## Dependence of the lattice parameter a of InRh (CsCl type) on share of Rh replaced by Ni

The question addressed here is at which share of Rh replaced by Ni the lattice parameter a of InRh (CsCl type) reaches 3.174 Å, within 0.001 Å. It is answered by PBEsol calculations in the unnamed code. Only the settings 0, 6.25, 12.5 and 25 % are accessible to the calculations.

A first calculation at 0 % gives 3.189 Å.

The search began at an extreme of the available settings. The value obtained there was too high, which leaves only settings on one side. Of these, 6.25 % is taken next and gives 3.185 Å.

From a linear estimate based on the last two runs, the target lies at about 23.4 %. The next run is therefore made at 25 %, the nearest available setting, and gives 3.174 Å.

This value meets the target of 3.174 Å within the tolerance, and no further run is needed.